## Search over biaxial strain in the (001) plane for a chosen density of Zn2Cd2TeSe3 (Cm)

At which biaxial strain in the (001) plane does the density of Zn2Cd2TeSe3 (Cm) come to 5.344 g/cm³, within 0.010 g/cm³? Calculations with SevenNet-0 in SevenNet answer this. At present, the runs are limited to -4.5, -3, -1.5 and 0 %.

A first calculation at −1.5 % yields 5.387 g/cm³. So far the result is too high, and stretching a crystal usually lowers its density. This points to 0 % as the next setting. It gives 5.316 g/cm³. Neither −1.5 % nor 0 % gives a result within the tolerance, even though these neighbouring settings enclose the target of 5.344 g/cm³. The better of the two is 0 %, at 5.316 g/cm³. A linear estimate between them puts the target at about −0.6 %.